For TaRu2W (Pmmm), the pressure is sought that yields a lattice parameter a of 2.87 Å, with a tolerance of 0.01 Å. Answers are obtained from PBEsol calculations carried out with VASP 6.6.1. Runs could be performed exclusively at 0, 5, 10, 15 and 20 GPa, and no intermediate settings were considered.

The first run, at 0 GPa, gives 2.89 Å. The value obtained so far is too high. Since pressure usually shortens the lattice parameters, the next run used 10 GPa, which gave 2.85 Å. The straight line through the preceding two runs meets the target at roughly 5.0 GPa. At the nearest available setting, 5 GPa, the result is 2.87 Å. This value lies within the tolerance, and the search therefore ends after three runs.